### Exercise: setting the density of ScAuSn (half-Heusler) by changing the pressure

We want to know at which pressure the density of ScAuSn (half-Heusler) comes to 9.32 g/cm³, allowing 0.02 g/cm³ either way. PBEsol calculations in Quantum ESPRESSO will tell us. The settings you can choose from are 0, 1.5, 3 and 6 GPa, and nothing in between can be run.

We start at 6 GPa and get 9.56 g/cm³. At this point the result is too high, and pressure raises the density. The search therefore continues with 1.5 GPa, which yields 9.21 g/cm³. Fitting a straight line through the last two runs gives about 2.9 GPa for the target. The next run is therefore at 3 GPa, the nearest available setting, and gives 9.33 g/cm³. That meets the target of 9.32 g/cm³ within the tolerance, and the search ends.